Using the unnamed code at the rVV10 level, we searched for the pressure giving W2N3 (P6_3/mmc) a lattice parameter c of 15.276 Å, within 0.030 Å. Calculations can only be run at the following settings: 0, 1.5, 3, 4.5 and 6 GPa.

We started at 0 GPa, which gives 15.451 Å. So far the result is too high, and pressure usually shortens the lattice parameters. That points to 3 GPa, which gives 15.143 Å. From the last two runs, a linear estimate gives roughly 1.7 GPa. The run at 1.5 GPa, the closest available, yields 15.278 Å. That falls within the tolerance, which ends the search after three runs.